## Searching crystals of space group I-4 for one with the wanted effective electron mass

To find a crystal with an effective electron mass of 0.18 mₑ (within 0.02 mₑ) among 12 crystals of space group I-4, I ran r2SCAN calculations in VASP, one candidate after another. From earlier calculations, the minimum direct gap of each candidate is as follows:

\begin{tabular}{lr}
\hline
candidate & minimum direct gap (eV) \\
\hline
ZnGa2Se4 & 2.02 \\
GaPO4 & 5.78 \\
ZnAgAsO4 & 1.91 \\
AlAgSnTe4 & 1.19 \\
Zr2NbAlO8 & 3.62 \\
ZnCuAgSiSe4 & 0.71 \\
InB4Sb4P & 1.37 \\
Cd5Te4Se & 1.09 \\
Zn2AlPN4 & 4.03 \\
Sc2CdO4 & 3.50 \\
Zn2InPN4 & 2.31 \\
Zn2GaPN4 & 3.42 \\
\hline
\end{tabular}

Among crystals of space group I-4, a larger minimum direct gap usually goes with a larger effective electron mass, at least in earlier results. That steered which candidates I picked.

First up was Zn2GaPN4, at 0.30 mₑ. Since the result is above the target, I picked Zn2InPN4, whose minimum direct gap is smaller, at 2.31 eV. It came out at 0.26 mₑ. That is too high, so the next candidate had a smaller minimum direct gap: ZnGa2Se4, at 2.02 eV. It gave 0.17 mₑ. This crystal fits the target, so no further candidates needed checking.